Which of the crystals of space group P2/m that contain sulfur has the desired mean nearest-neighbour distance?

One at a time, 12 crystals of space group P2/m that contain sulfur are examined with PET-OMAD-S in UPET to find a crystal whose mean nearest-neighbour distance comes to 2.886 Å, within 0.010 Å.

For each candidate, the mean atomic mass is available in advance, as shown here.

| candidate | mean atomic mass (u) |
|---|---|
| MgSnPb4Se4S2 | 113 |
| NaScTeS | 57 |
| PtSnS4 | 74 |
| Li2ScNbS4 | 35 |
| Mg2ZnCd3S6 | 54 |
| PtSnTe2S2 | 106 |
| Mg2ZnGe3S6 | 44 |
| Mg4TeSe2S | 52 |
| MgSnPb4S6 | 97 |
| Cd8Se5S3 | 87 |
| Li2ScTaS4 | 46 |
| Cd2Sn4Se3S3 | 86 |

For crystals of space group P2/m that contain sulfur, earlier work suggests a general tendency: where the mean atomic mass is higher, the mean nearest-neighbour distance is mostly larger as well. The search makes use of this.

The first calculation, for Mg2ZnGe3S6, yields 2.604 Å.

Since the value is too low, the next candidate should have a higher mean atomic mass. MgSnPb4S6, with 97 u, gives 2.811 Å.

The result falls short of the target, and the search turns to a higher mean atomic mass. The choice is MgSnPb4Se4S2, at 113 u, which yields 2.884 Å.

This crystal is therefore the one sought, and the search ends here.